### Finding the right biaxial strain in the (001) plane for the in-plane stress of AlGaPN (Cm)

To find the biaxial strain in the (001) plane at which AlGaPN (Cm) has an in-plane stress of 2.72 GPa (within 0.30 GPa), I did a series of r2SCAN runs with VASP. The set-up only allows runs at -1.6, -0.8, +0.8 and +1.6 %, so I can't check any intermediate values.

The first run, at -0.8 %, gave -1.83 GPa. So far the value had come out too low. As more stretching needs more tensile stress, the sensible next step was +0.8 %, and that run gave 1.74 GPa. Drawing a straight line through the last two results gives about +1.24 % for the target. The closest setting I could use was +1.6 %, and there the result was 3.43 GPa. None of the available settings gets within the tolerance. The target of 2.72 GPa sits between the results for +0.8 % and +1.6 %, adjacent settings, and the better of them is +1.6 % with 3.43 GPa. A linear interpolation suggests the target would be reached at about +1.26 %.